Among 11 crystals of space group P3m1 that contain arsenic, we look for one with a mean nearest-neighbour distance of 2.1543 Å, within 0.0200 Å. The mean nearest-neighbour distance is calculated with PBEsol in VASP for one candidate after another.

We start from the mean atomic mass of the candidates, known in advance and given in the following table.

| candidate | mean atomic mass (u) |
|---|---|
| Cr4MoAs4C | 61.6 |
| Al3InAs2P2 | 50.9 |
| MgCd2AsP | 71.0 |
| BaSrZnAs2 | 88.0 |
| Ga8AsN7 | 45.7 |
| AlWAsC | 74.4 |
| GaSb2AsP2 | 75.0 |
| GaSb2As3 | 89.7 |
| AlGaIn4As6 | 83.8 |
| Nb6WAs5C2 | 81.4 |
| AlB2As3 | 45.6 |

Earlier results for crystals of space group P3m1 that contain arsenic show that those with a higher mean atomic mass mostly have a larger mean nearest-neighbour distance. We use this to guide the choice. Starting with GaSb2As3, we obtain 2.5821 Å. This is too high, so we turn to a crystal with a lower mean atomic mass: Cr4MoAs4C, whose mean atomic mass is 61.6 u. It gives 2.3319 Å. The value lies above the target. Moving to a lower mean atomic mass, we calculate Al3InAs2P2, whose mean atomic mass is 50.9 u, and get 2.4366 Å. The result for Al3InAs2P2 moved away from the target, against the rule of thumb, so the mean atomic mass is not all that counts. We continue the search. Since we are above the target, we choose a crystal with a lower mean atomic mass. AlB2As3, at 45.6 u, gives 2.1546 Å. This value is within the tolerance, so this crystal is the one we wanted.